Question: which of 9 crystals of space group Ima2 that contain oxygen has a volume per atom of 13.6 Å³, within 0.1 Å³? The volume per atom is calculated with PBE+U in VASP 6.6.1, one candidate at a time. Below, the mean atomic mass of each candidate, known in advance.

| candidate | mean atomic mass (u) |
|---|---|
| Sr2VGaO5 | 41.8 |
| Ba2Mn2O5 | 51.6 |
| Sr2ScFeO5 | 39.6 |
| Ba2CrInO5 | 57.9 |
| Ca2AlFeO5 | 27.0 |
| V2SnPbO7 | 49.1 |
| Cd2FeNiO5 | 46.6 |
| Sr2VInO5 | 46.8 |
| Nb2CdFeO7 | 42.4 |

Earlier results for crystals of space group Ima2 that contain oxygen show that a higher mean atomic mass mostly goes with a larger volume per atom, which guides the choice. V2SnPbO7 comes first. Its volume per atom is 12.5 Å³. Since the result falls short of the target, the next candidate is chosen with a higher mean atomic mass. This is Ba2CrInO5, with a mean atomic mass of 57.9 u, and its calculation yields 16.7 Å³. From the last two results, a straight line points to a mean atomic mass near 51.4 u. Ba2Mn2O5 is nearest among those left, with 51.6 u, and gives 15.5 Å³. Search closed without a match. The results so far and the search rule place the wanted crystal at a mean atomic mass between 49.1 u and 51.6 u, but none of the untried candidates falls in that range. The closest result was that of V2SnPbO7, at 12.5 Å³.